Target: a formation energy of −3.2006 eV/atom, within 0.1000 eV/atom. Candidates: 14 crystals that contain titanium. Each is calculated with PBE in VASP 6.6.1, one at a time. For each candidate, the volume per atom from earlier calculations is shown in the table.

```
candidate	volume per atom (Å³)
Ti3Ni2Pt3 (Ibam)	14.53
TiMnSb2 (P-3m1)	21.25
TiPtGe2 (Pmc2_1)	17.00
TiNbAl4CuRu (P-4m2)	15.23
Y2TiO5 (Cmcm)	14.78
ZrTi2VSi4 (Pmm2)	15.50
TiSnS2O2 (Cmmm)	16.16
TiZnSeC (Pmm2)	17.75
ZrTiSi2 (Cmmm)	16.39
TiTa2Si6 (C222)	14.50
ZrHfTi2O8 (I-4)	10.90
HfTi2V2Si3 (Pm)	14.98
Ti3GeS4O (P-6m2)	17.85
La2TiRuO6 (R-3)	12.46
```

Among crystals that contain titanium, earlier results link a larger volume per atom to a higher formation energy in most cases. We use this to choose.

1. A first calculation on TiSnS2O2 gives −1.3280 eV/atom.
2. This is too high. A crystal with a smaller volume per atom is next: ZrHfTi2O8, with 10.90 Å³. It gives −3.2618 eV/atom.

This crystal is the one that was looked for.